The volume per atom should be 30.658 Å³, within 0.800 Å³. Candidates: 15 crystals of space group R3m, calculated in turn with rev-vdW-DF2 in VASP 6.6.1.

Known mean atomic mass of each candidate:

| candidate | mean atomic mass (u) |
|---|---|
| ZrSiSnC | 63 |
| Bi4Te3S3 | 131 |
| Si4SnPbC4 | 49 |
| TaSiSnC | 85 |
| SnC | 65 |
| Ga2PBr | 63 |
| ZnSiO3 | 28 |
| ScAuH2F2 | 47 |
| GaBSbAs | 69 |
| InGe2BiTe5 | 123 |
| Tl2GeI3Cl3 | 108 |
| ScAlIn2N4 | 45 |
| HfSi3SnC3 | 52 |
| Ge3Bi2Te4Se2 | 119 |
| GeSb2Te3S | 104 |

Earlier results for crystals of space group R3m show that those with a higher mean atomic mass mostly have a larger volume per atom. This guides the choice of the next candidate.

First candidate: Ge3Bi2Te4Se2, volume per atom 28.829 Å³. To bring the value up, InGe2BiTe5 is chosen for its higher mean atomic mass (123 u). Result: 30.699 Å³. The result is close enough to 30.658 Å³, and the search ends with this crystal.